At which biaxial strain in its plane does the electron affinity of InSe (single layer) reach 4.082 eV, within 0.020 eV? Calculations with MS2 in VASP 6.6.1 answer this. The structures used here come from an earlier relaxation with PBEsol. Runs can only be done at -1.5, -0.75, 0, +0.75 and +1.5 %. Nothing in between is available.

We start at −1.5 % and obtain 3.960 eV.
Run 1 was at an end of the available range. The value was too low. The search continues on the one remaining side. Setting 0 % gives 4.136 eV.
A straight line through the two latest runs crosses the target at about −0.46 %. The run at −0.75 %, nearest to this, gives 4.046 eV.
Between the neighbouring settings −0.75 % and 0 % the result passes 4.082 eV, yet neither lands within the tolerance. −0.75 % is nearer, at 4.046 eV. By straight-line interpolation, the target would be reached at about −0.45 %.